## Locating the share of Se replaced by S at which Al2TeSe (single layer) reaches a target mean nearest-neighbour distance

The target is a mean nearest-neighbour distance of 2.5176 Å for Al2TeSe (single layer), with a tolerance of 0.0020 Å. We vary the share of Se replaced by S and calculate each setting with MACE-MPA-0 in MACE. Keep in mind that calculations can be run only at 0, 33.3, 66.7 and 100 %, so the answer has to be one of these settings.

The first run, at 66.7 %, gives 2.5140 Å. Too low so far. We need a second point to see the trend, and a run at 100 % gives 2.5080 Å.

A linear estimate from the last two runs puts the target near 47 %. We run at 33.3 %, the closest setting available, and get 2.5187 Å. The run at 33.3 %, with 2.5187 Å, is within tolerance, so 33.3 % is the answer. In total we needed three runs.